Goal: find the pressure at which the lattice parameter c of Na2PdC2 (P-3m1) reaches 5.18 Å, within 0.01 Å. Calculated with r2SCAN in GPAW. The available settings are 0, 2.5, 5 and 10 GPa. Nothing in between can be run.

First run at 0 GPa: 5.24 Å. Value too high at this point. Pressure usually shortens the lattice parameters, so we try 2.5 GPa next. The run gives 5.22 Å. Step helped, but too small. Continued to 5 GPa. Value: 5.21 Å. From a straight line through the last two results: about 12.5 GPa. Nearest setting, 10 GPa, gives 5.18 Å. This meets the target of 5.18 Å. Done after four runs.